**Searching over biaxial strain in the (100) plane for a target band gap in ScAl3N4 (Cm)**

For ScAl3N4 (Cm) I wanted the biaxial strain in the (100) plane at which the band gap reaches 3.635 eV, within 0.005 eV. I searched for it with vdW-DF2 calculations in SIESTA. The geometries were relaxed with r2SCAN in a separate step before I ran these calculations. The available settings are -1, 0, +1 and +2 %. No runs are possible between or beyond these values.

I started at 0 %, which gave 3.664 eV. The result lies above the target, but one run says nothing about the direction, so I added a run at +1 %. That gave 3.636 eV. Since this lies within the tolerance, no further runs were needed. The search took two runs in total.